# Selecting one of the crystals that contain hafnium by its volume per atom

This memo covers a search through 11 crystals that contain hafnium for a volume per atom of 18.02 Å³, with a tolerance of 0.40 Å³. I run CHGNet 0.3.0 calculations in the chgnet package on one candidate at a time. I start from the mean atomic mass, which is available for all candidates:

| candidate | structure | mean atomic mass (u) |
|---|---|---|
| HfWO5 | Pm | 63.19 |
| HfGeO4 | I-4m2 | 52.52 |
| HfSnS4 | Cmmm | 70.91 |
| KHf2FeO6 | Amm2 | 54.79 |
| Zr3HfSe8 | R-3m | 90.33 |
| ZrHfO4 | P2_1/c | 55.62 |
| ZrHfTi2O8 | C222 | 41.12 |
| BaSrZrHfO6 | R-3m | 59.07 |
| Ca2HfGeO6 | P4/mmm | 42.73 |
| HfMn6Sn6 | P6/mmm | 93.88 |
| HfGe2 | Cmcm | 107.92 |

For crystals that contain hafnium, earlier results link a higher mean atomic mass to a larger volume per atom in most cases. That guided which candidate I took. The first candidate is HfMn6Sn6, with a volume per atom of 17.38 Å³. Below the target, so next comes HfGe2, whose mean atomic mass is higher at 107.92 u. It gives 18.20 Å³. That settles it: HfGe2 gives 18.20 Å³, which meets the target. Total: two runs.